## Tuning the mean nearest-neighbour distance of Co2Ni3Pd (P3m1) by biaxial strain in the (0001) plane

The question here is which biaxial strain in the (0001) plane gives Co2Ni3Pd (P3m1) a mean nearest-neighbour distance of 2.4487 Å, within 0.0030 Å, and we settled it with EAM calculations in LAMMPS 22 Jul 2025. Calculations are available only at -4.5, -3, -1.5 and 0 %, so the answer is limited to these settings.

Starting at 0 %, we obtain 2.5026 Å. Given that stretching a crystal usually moves its atoms apart, a value that is too high points toward -1.5 %, and the run there gave 2.4987 Å. Since the value moved toward the target without reaching it, we went on to -3 %, which yields 2.4860 Å. The last step helped but did not go far enough, so -4.5 %, further along, came next and gave 2.4476 Å. The result falls within the tolerance, so no further runs are needed. In total the search took four runs.